The aim here is to find the strain along [010] under uniaxial stress at which Si2Ge2SnC (Imm2) has a volume per atom of 18.79 Å³, give or take 0.01 Å³. Each run uses LDA in VASP. Runs can be done only at 0, +0.8, +1.6 and +2.4 %, and at no other settings.

First up is 0 %, giving 18.60 Å³. The value so far is too low. Since stretching a crystal usually gives it more volume, the next run uses +1.6 %, which gives 18.76 Å³. That moved in the right direction, though not far enough. Going on to +2.4 % gives 18.83 Å³. The target of 18.79 Å³ lies between what +1.6 % and +2.4 % give, and those two are neighbours, so no setting remains to try. Neither result is within tolerance. The best available is +1.6 % with 18.76 Å³, and linear interpolation suggests about +1.94 %.